Among 9 crystals of space group P422, one with an elastic constant C12 of 51.21 GPa (within 2.00 GPa) is sought. Candidates are calculated one after the other with PET-OMat-S in UPET 0.3.1. Values of mean nearest-neighbour distance known from earlier calculations are listed below for each candidate:

```
candidate   mean nearest-neighbour distance (Å)
ZrMoTe8                                  2.8801
HfWTe8                                   2.8747
TiWTe8                                   2.8514
ZrWS8                                    2.2374
ZrWTe8                                   2.8768
In8Ni2AgAu                               2.8347
TaSnS8                                   2.2336
Nb8GaNi2Si                               2.5859
In8Co2AgAu                               2.8403
```

Earlier results for crystals of space group P422 indicate that those with a larger mean nearest-neighbour distance mostly have a lower elastic constant C12, and the choice was guided by this.

The first candidate is TiWTe8, for which an elastic constant C12 of 13.42 GPa is obtained. This is too low, so a crystal with a smaller mean nearest-neighbour distance is taken next: Nb8GaNi2Si, with a mean nearest-neighbour distance of 2.5859 Å. It gives 133.12 GPa. From a straight line through the two most recent results, a mean nearest-neighbour distance of about 2.7676 Å is expected to meet the target. In8Ni2AgAu, with 2.8347 Å, is nearest among those left and yields 52.27 GPa. This crystal is thus the one that was sought, found after three runs.